For PtSeS (single layer), the minimum direct gap depends on the biaxial strain in its plane. The aim is a minimum direct gap of 1.60 eV, within 0.01 eV. We calculate it with PBEsol in CP2K. Calculations are available only at the following settings: 0, +1, +2 and +3 %.

At 0 %, the starting point, the value is 1.67 eV.

The value from the first run is too high. That run used the outermost setting, so nothing lies further in that direction. We therefore turn to +2 %, and obtain 1.52 eV.

Drawing a straight line through the last two points, we expect the target near +0.9 %. The run at +1 %, the nearest setting, gives 1.60 eV.

This is within the tolerance. No further run is needed.

All runs are collected in the following table. They appear in the order of calculation.

```
strain (%)  minimum direct gap (eV)
0                              1.67
2                              1.52
1                              1.60
```